Using PBEsol in Quantum ESPRESSO, the strain along [0001] under uniaxial stress was adjusted from run to run to bring the band gap of Si (P6_3/mmc) to 0.41 eV, within 0.01 eV. The available settings are limited to 0, +0.8, +1.6 and +2.4 %.

A first calculation at 0 % returns 0.29 eV.

An undershoot at the very first run, which used the outermost setting, leaves a single direction open. Moving one step in that direction, to +0.8 %, gives 0.33 eV.

Drawing a straight line through the last two results puts the target near +2.40 %. At +2.4 %, the nearest setting available, the value is 0.40 eV.

This is within the tolerance of the target, so the search ends here.

The following table sets out each of these runs in turn, from first to last.

<table>
<tr><th>strain (%)</th><th>band gap (eV)</th></tr>
<tr><td>0</td><td>0.29</td></tr>
<tr><td>0.8</td><td>0.33</td></tr>
<tr><td>2.4</td><td>0.40</td></tr>
</table>